For SnPb3S4 (Cmmm), the question was at which pressure its lattice parameter b would equal 11.86 Å, within 0.02 Å. It was answered with r2SCAN calculations run in VASP. The settings open to the runs were limited to 0, 1.5, 3, 4.5 and 6 GPa.

At 6 GPa, the first result was 11.53 Å. At this point the result was too low. It is known that pressure usually shortens the lattice parameters, so the search moved to 4.5 GPa. This gave 11.60 Å.

The straight line through the two latest points met the target at about -1.1 GPa. At 0 GPa, the nearest available setting, the result was 11.87 Å. This met the target within the tolerance. In all, three runs were made.

The runs described above are collected in the table below, in the order in which they were performed.

| pressure (GPa) | b (Å) |
|---|---|
| 6 | 11.53 |
| 4.5 | 11.60 |
| 0 | 11.87 |